We searched 11 crystals that contain niobium for one with a band gap of 1.8 eV, within 0.1 eV. Each candidate was calculated in turn with PW91 in ABINIT. Structural relaxation had been done with PBEsol before these calculations. The known mean atomic mass of every candidate is listed below.

```
candidate  structure  mean atomic mass (u)
TaNbW4          Cmmm                   168
KNbO3            R3m                    36
LiNbO3          C2/m                    30
LiNbO3          R-3c                    30
Ta2NbSiC2       I4mm                    84
K2NbBiO6       Fm-3m                    48
K2TaNbO6       Fm-3m                    45
NaNbO3           R3m                    33
NbMoN2        P4/mmm                    54
NbW2            Fmmm                   154
TaNbO5            Pm                    51
```

The choice of candidates followed a trend from earlier results for crystals that contain niobium. In these, the band gap mostly falls as the mean atomic mass rises. TaNbW4 was calculated first. It gives 0.0 eV. The value is too low. The next candidate, Ta2NbSiC2, has a lower mean atomic mass of 84 u and gives 0.0 eV. The result falls short of the target. LiNbO3 (C2/m), with its lower mean atomic mass of 30 u, gives 3.7 eV. The linear estimate for the mean atomic mass is 58 u. Among those left, NbMoN2 is closest, at 54 u. Its value is 0.0 eV. A straight line through the last two results puts the target at a mean atomic mass of about 42 u. Of the remaining candidates, K2TaNbO6 comes nearest (45 u). It gives 1.9 eV. The result is within the tolerance, so the search ends with this crystal after five runs.